This search asks which of 8 crystals of space group C2/c reaches a bulk modulus of 71.13 GPa, within 4.00 GPa. The bulk modulus is computed for a single candidate at each step, with r2SCAN in the unnamed code. Earlier work has given us the volume per atom for all candidates, shown in the following table.

```
candidate  volume per atom (Å³)
Ca2In2O5                 13.689
YNbO4                    12.307
Sc2GeO5                  12.689
LaNbO4                   13.987
ScBiS2                   24.751
BaCuAgO2                 17.477
YScAlN3                  11.610
Ga2GeO5                  11.028
```

Earlier results for crystals of space group C2/c show that those with a larger volume per atom mostly have a lower bulk modulus. We use this to guide the choice.

We start with LaNbO4, whose bulk modulus comes out as 101.66 GPa. Since the result is above the target, we pick a crystal with a larger volume per atom, namely BaCuAgO2 (17.477 Å³). It gives 69.18 GPa. With this result within the tolerance, we have found our crystal after two runs in total.